**Tuning the Young's modulus of Si3Ge (R3m) through the share of Ge replaced by Sn**

The aim of this part of the work was to locate the share of Ge replaced by Sn for which the Young's modulus of Si3Ge (R3m) equals 114 GPa within a tolerance of 2 GPa. The calculations were carried out with PET-OMat-S in UPET. Since runs are possible only at 0, 33.3, 66.7 and 100 %, the answer is restricted to these values.

An initial calculation at 100 % yields 102 GPa. With the first run at the edge of the range giving too low a value, the search could continue in one direction only, and the run at 33.3 % then gave 126 GPa. Drawing a straight line through the last two points suggests that the target is reached at roughly 67 %. At the nearest available setting, 66.7 %, the calculation yields 114 GPa. This value lies within the tolerance, so the search was complete after three runs.